Calculations with MACE-MPA-0 in MACE, performed for one candidate at a time, were used to find which of 9 crystals that contain germanium has an elastic constant C33 of 165.7 GPa, within 6.0 GPa.

Earlier calculations provide the volume per atom for every candidate, as given below.

```
candidate,volume per atom (Å³)
HfSi4Ge2C3 (P3m1),14.114
HfCoSi2Ge2 (R3m),16.249
ZrHfSiGeO8 (I-4),10.415
ZrSiGeSnO8 (I-4),10.583
Si3Ge4Pb (P-4m2),23.873
ZrCoGe2 (P4/nmm),16.215
Ti3V3Si2Ge (P-62m),14.629
GeO2 (P3_121),14.367
Cu4SiGeO8 (I-4),11.967
```

For crystals that contain germanium, earlier results indicate that the elastic constant C33 is mostly lower where the volume per atom is larger. This served as a guide in the search.

We began with GeO2, whose elastic constant C33 comes out as 102.6 GPa.

Next, ZrHfSiGeO8 was chosen for its smaller volume per atom of 10.415 Å³, since the previous value was too low. It yields 298.1 GPa.

Following the linear estimate of about 13.091 Å³ for the volume per atom, the next candidate was HfSi4Ge2C3 (14.114 Å³), which yields 257.4 GPa.

With the results in hand and the search rule applied, the wanted crystal is expected to have a volume per atom between 14.114 Å³ and 14.367 Å³. Among the candidates not yet tried, none lies in that range, and the search therefore ends here. The closest value was found for GeO2, namely 102.6 GPa.